### Worked example: a target density among crystals that contain zinc

Find, among 10 crystals that contain zinc, one with a density of 4.661 g/cm³ within 0.100 g/cm³. Each candidate is calculated in turn with SevenNet-l3i5 in SevenNet 0.13.0.

For each candidate, the mean atomic mass is given:

\begin{tabular}{lr}
\hline
candidate & mean atomic mass (u) \\
\hline
Zn2TeS (R3m) & 73 \\
ZnHgPb6Se8 (P2/m) & 134 \\
ZnBeO2 (P3m1) & 27 \\
Zn3Te2Se (Cmc2\_1) & 88 \\
Zn2Cd2Se3S (Pm) & 78 \\
Zn2P2O7 (C2/m) & 28 \\
Na2ZnS2 (P2\_1/c) & 35 \\
ZnBeSe2 (I-42d) & 58 \\
MgZn7Se8 (Pm) & 70 \\
Hf4ZnPt (C2/m) & 162 \\
\hline
\end{tabular}

Earlier results for crystals that contain zinc show that a higher mean atomic mass mostly goes with a higher density. This guides the choice. Calculating Hf4ZnPt first yields a density of 13.595 g/cm³. The result is above the target, so we move to a lower mean atomic mass and take Zn2P2O7, at 28 u. Result: 4.106 g/cm³. By a straight line through the last two points, the target needs a mean atomic mass near 36 u. Na2ZnS2, with 35 u, is closest among the rest and yields 2.670 g/cm³. The value for Na2ZnS2 is further off than before, against the rule of thumb. Mean atomic mass is not all that matters, and the search continues. To bring the value up, we choose a higher mean atomic mass. MgZn7Se8 has 70 u and gives 4.789 g/cm³. To bring the value down, we choose a lower mean atomic mass. ZnBeSe2 has 58 u and gives 4.723 g/cm³. Its value matches 4.661 g/cm³ within the tolerance, so this is the crystal looked for.